### Adjusting biaxial strain in the (0001) plane to reach a chosen Fermi velocity in TaGe2Sb (R3m)

This search looks for the biaxial strain in the (0001) plane at which TaGe2Sb (R3m) reaches a Fermi velocity of 3.445 ×10⁵ m/s, within 0.010 ×10⁵ m/s. I ran the calculations with r2SCAN in VASP. Calculations can be carried out at 0, +1, +2 and +3 % and at no other setting.

I began with a run at 0 %, which gave 3.642 ×10⁵ m/s.

Because the first result was too high at the extreme setting, only one side of the range is left to search. I took +1 % next and obtained 3.590 ×10⁵ m/s.

The linear estimate from the two latest runs is +3.8 %. Taking the nearest setting, +3 %, I obtained 3.440 ×10⁵ m/s.

The result lies within the tolerance of the target, so no further runs are needed.